The aim is to find the biaxial strain in the (001) plane at which Co2NiPt (C2/m) has a density of 12.84 g/cm³, to within 0.02 g/cm³. The runs use PBEsol in VASP. The settings available for the runs are 0, +1.2, +2.4 and +3.6 %, and no others.

At 0 %, the first result is 13.15 g/cm³.
Because stretching a crystal usually lowers its density and the current value is too high, the next setting to try is +1.2 %. This yields 12.99 g/cm³.
Following a straight line through the two latest results, the target should lie near +2.3 %. The run at +2.4 %, the nearest setting, gives 12.85 g/cm³.
This is within the tolerance, so the search ends here.

All runs so far are collected in the following table, in chronological order.

| strain (%) | density (g/cm³) |
|---|---|
| 0 | 13.15 |
| 1.2 | 12.99 |
| 2.4 | 12.85 |